Determination of the share of In replaced by Al required for a target mean nearest-neighbour distance in GaIn3Se4 (single layer)

The mean nearest-neighbour distance of GaIn3Se4 (single layer) was calculated with UPET 0.3.1 at the PET-MAD-S 1.6 level for several values of the share of In replaced by Al, until a value of 2.461 Å was reached within 0.005 Å. Only the settings 0, 33.3, 66.7, 83.3 and 100 % could be sampled in the calculations.

A value of 2.446 Å resulted from the initial run at 100 %. The first run was performed at an end of the range of settings and fell short of the target. The remaining candidates therefore lay on one side only, and the calculation was repeated with 83.3 %, giving 2.447 Å.

As the target had not yet been reached, the setting was moved further to 66.7 %, where 2.459 Å was obtained. Agreement within the tolerance was thereby reached after three runs, and the search was ended.